Using r2SCAN in GPAW, we calculate the volume per atom of one candidate after another from 11 crystals of space group Pa-3 until one comes within 0.6 Å³ of 13.2 Å³. As a guide, the table below shows the mean atomic mass of each candidate, known beforehand.

\begin{tabular}{lr}
\hline
candidate & mean atomic mass (u) \\
\hline
CoS2 & 41.0 \\
RuTe2 & 118.8 \\
PtP2 & 85.7 \\
GaAs & 72.3 \\
PtAs2 & 115.0 \\
SnTe2 & 124.6 \\
PtSe2 & 117.7 \\
HfTe2 & 144.6 \\
PtBi2 & 204.3 \\
PtSb2 & 146.2 \\
PbO2 & 79.7 \\
\hline
\end{tabular}

Within crystals of space group Pa-3, earlier calculations suggest that a higher mean atomic mass usually comes with a larger volume per atom. That tendency guides which candidate is tried next.

1. The search begins with PtSe2, for which the calculation gives 19.7 Å³.
2. That is too high, so the next candidate is a crystal with a lower mean atomic mass: PbO2, whose mean atomic mass is 79.7 u. It gives 12.8 Å³.

That matches the target, 13.2 Å³, and the search ends here.